Films with (100) faces: search for a given work function

We searched 13 films with (100) faces for one with a work function of 4.345 eV (within 0.040 eV). Candidates were calculated one after another with PBE in GPAW 26.7.0. The table below lists the mean nearest-neighbour distance of each candidate, taken from earlier calculations.

```
candidate,crystal structure,film,mean nearest-neighbour distance (Å)
CoCu(100),C2/m,16.5 Å,2.45
Al2Ru(100),I4/mmm,4.7 Å,2.59
FeCl2(100),rutile,8.9 Å,2.42
NbVAsP(100),Imm2,6.6 Å,2.42
LaIrGe3(100),I4mm,8.9 Å,2.60
Mg3Zn5Cd2(100),–,"8 Å, Cd at the surface",2.76
Ti2AlAs(100),Imm2,5.1 Å,2.55
GeAs(100),I4mm,13.1 Å,2.52
YMnAs2(100),P4/nmm,3.9 Å,2.52
Si2PbC3(100),Imm2,8.2 Å,1.91
WSi2(100),I4/mmm,6.5 Å,2.56
CoB(100),–,"8 Å, Co at the surface",1.93
Al4CuRu(100),I422,9.0 Å,2.53
```

For films with (100) faces, earlier results indicated that the work function is mostly smaller where the mean nearest-neighbour distance is larger. The choice was guided by this.

A first calculation for WSi2(100) gave 4.923 eV. Since the result was too high, we chose Mg3Zn5Cd2(100), with a larger mean nearest-neighbour distance (2.76 Å). Its result was 4.027 eV. From a linear estimate through the last two results, the target lay near a mean nearest-neighbour distance of 2.69 Å. Of the candidates left, LaIrGe3(100) came closest with 2.60 Å. It gave 4.104 eV. Too low. The next candidate, Al2Ru(100), had a smaller mean nearest-neighbour distance of 2.59 Å and came out at 4.363 eV. That matched the target of 4.345 eV, and no further crystals were checked.